### Biaxial strain in its plane and the band gap of BiSbSe3 (single layer)

At which biaxial strain in its plane does the band gap of BiSbSe3 (single layer) reach 0.481 eV, within 0.010 eV? PBE calculations in Quantum ESPRESSO 7.5 are used to find out. Runs are available only at 0, +1, +2 and +3 %.

The search starts at 0 %, where the value is 0.585 eV. The starting run, at the edge of the range, returned a value above the target. This leaves settings on a single side. The run with +1 % follows and yields 0.479 eV. The result matches the target of 0.481 eV within the tolerance, so the search stops after two runs. By interpolation between runs, a value of exactly 0.481 eV corresponds to about +0.98 %.